### Tuning the mean nearest-neighbour distance of Ga2TeSe (P3m1) through the pressure

Question: at which pressure does the mean nearest-neighbour distance of Ga2TeSe (P3m1) reach 2.4363 Å, within 0.0040 Å? Calculations with MACE-MPA-0+D3(BJ) in MACE answer it. Settings are limited to 0, 2, 4, 6 and 8 GPa.

First run at 0 GPa: 2.4989 Å. Pressure usually brings the atoms closer together. With the current value too high, the next setting is 2 GPa, which yields 2.4737 Å. Still short of the target, the search goes further to 4 GPa: 2.4536 Å. Drawing a straight line through the last two results puts the target near 5.7 GPa. The closest available setting is 6 GPa, which gives 2.4363 Å. This meets the target of 2.4363 Å within tolerance, and no further runs are needed.